The question addressed here is which biaxial strain in the (001) plane yields a mean nearest-neighbour distance of 2.120 Å for Si4Ge3C (P-43m), within 0.003 Å. It is answered by r2SCAN+rVV10 calculations in the unnamed code. The settings accessible to the calculations are restricted to -3, -1.5, 0, +1.5 and +3 %.

Starting at 0 %, the calculation yields 2.147 Å. Because stretching a crystal usually moves its atoms apart, and the current value is too high, the search was moved to -1.5 %. There, 2.132 Å was obtained. A straight line through the last two results reaches the target at about -2.7 %. The nearest available setting, -3 %, gives 2.118 Å. The result therefore agrees with the target of 2.120 Å within the tolerance, so no further runs were made. In total, three runs were required.

A complete list of the runs, arranged in the sequence in which they were carried out, is given in the table below.

```
strain (%)  mean nearest-neighbour distance (Å)
0                                         2.147
-1.5                                      2.132
-3                                        2.118
```